This section determines the biaxial strain in the (0001) plane for which GaIn3Se3S (P3m1) has a volume per atom of 27.320 Å³, with a tolerance of 0.060 Å³. The calculations were done with GPAW at the PBE+D3(BJ) level. Settings other than -1.6, -0.8, 0, +0.8 and +1.6 % cannot be run.

The search starts at 0 %, with a result of 27.042 Å³. The current result is too low. Since stretching a crystal usually gives it more volume, the next run uses +0.8 %, on the side this indicates. It gives 27.319 Å³. The deviation from the target is within the tolerance, which ends the search.